The task is to find which of 14 crystals that contain zinc has a volume per atom of 13.27 Å³, within 0.70 Å³. We calculate the volume per atom for one candidate at a time with PBE in VASP. For every candidate, the mean atomic mass is known beforehand and listed here.

```
candidate,structure,mean atomic mass (u)
Zn2BiBr,R-3m,104.9
ZnHg5Se5S,Pm,124.6
Sr2ZnWO6,Fm-3m,52.0
ZnCd2TeSe2,P3m1,96.0
Mg3ZnO4,P-6m2,25.3
ZnHgC2O6,R-3,38.6
Zn3Ag,P-6m2,76.0
Zn6TeSe2S3,P3m1,64.5
ZnSnSb2,I-42d,106.9
ZrZnP,P-62m,62.5
MnZnCd2O4,Cm,51.1
ZnCd5S6,C2/m,68.3
MgZn3CdO5,R3m,41.3
ZnSn3S4,R-3m,68.7
```

We can use a trend from earlier results here. For crystals that contain zinc, those with a higher mean atomic mass mostly also have a larger volume per atom.

For ZrZnP, the first crystal we try, the result is 16.26 Å³.

Since the result is too high, the next candidate should have a lower mean atomic mass. We take MnZnCd2O4 (51.1 u) and get 14.83 Å³.

A linear estimate from the last two results points to a mean atomic mass of roughly 38.7 u. The closest candidate left is ZnHgC2O6, at 38.6 u, which gives 11.27 Å³.

Fitting a straight line to the last two results gives a mean atomic mass of about 45.6 u. The best match left is MgZn3CdO5 (41.3 u), which comes out at 13.19 Å³.

This crystal meets the target of 13.27 Å³ within the tolerance, so we stop after four runs.